**Density across crystals of two elements: search for a target value**

Goal: among 10 crystals of two elements, find one with a density of 2.49 g/cm³ within 0.20 g/cm³. Each candidate is calculated in turn with RPBE using VASP 6.6.1.

Listed below: the known mean atomic mass of all candidates.

```
candidate     structure  mean atomic mass (u)
SrBi3        Cu3Au type                178.64
NbC           rock salt                 52.46
ZrN           rock salt                 52.62
Be2C       antifluorite                 10.01
Fe2O3              R-3c                 31.94
MnO         zinc blende                 35.47
InP            wurtzite                 72.90
InP         zinc blende                 72.90
Cu3Au        Cu3Au type                 96.90
TiO2               Pbcn                 26.62
```

Earlier results for crystals of two elements show that those with a higher mean atomic mass mostly have a higher density. This guides the choice. A first calculation, for TiO2, returns 4.11 g/cm³. With the value too high, Be2C is tried next for its lower mean atomic mass of 10.01 u. Result: 2.41 g/cm³. This is the crystal that was looked for. It meets 2.49 g/cm³, and the search needed two runs.